The aim was a band gap of 2.192 eV for KNbO3 (Amm2), with a tolerance of 0.020 eV, reached by varying the biaxial strain in the (100) plane. All runs were done in VASP 6.6.1 at the r2SCAN level. The crystal structures had been relaxed with PBEsol before these calculations. Runs were available for -2.25, -1.5, -0.75 and 0 %, and only for these.

The first run, at 0 %, gave 2.357 eV. With the first run at the end of the range and its value too high, only one direction was left to search. The run at −0.75 % followed and returned 2.254 eV. From the last two runs, a linear estimate placed the target near −1.20 %. Since −1.5 % was the closest available setting, it was used, giving 2.153 eV. The search ended without a setting within the tolerance. Settings −1.5 % and −0.75 %, which were neighbours, gave results on either side of 2.192 eV. −1.5 % came closest with 2.153 eV. Linear interpolation between them placed the target at about −1.21 %.